For SrLiSn (P6_3/mmc), we search for the share of Sn replaced by Al that yields a formation energy of -0.5206 eV/atom within 0.0200 eV/atom, running PBEsol calculations in Quantum ESPRESSO. Only the settings 0, 25, 50, 75 and 100 % enter the calculations, so the answer must come from among them.

We begin at 100 % and obtain -0.0543 eV/atom. With the first run at the edge of the range and its value too high, every remaining candidate lies on one side. The search turns to 50 % and obtains -0.3267 eV/atom.

From the last two runs, a linear estimate gives about 14 %. The nearest setting we can use is 25 %, which yields -0.4543 eV/atom. The last step goes the right way but not far enough, so the next run moves further, to 0 %, and gives -0.5788 eV/atom. No available setting meets the target. The target of -0.5206 eV/atom lies between the results for 0 % and 25 %, which are neighbours, and 0 % comes closest with -0.5788 eV/atom. Linear interpolation between them places the target near 12 %.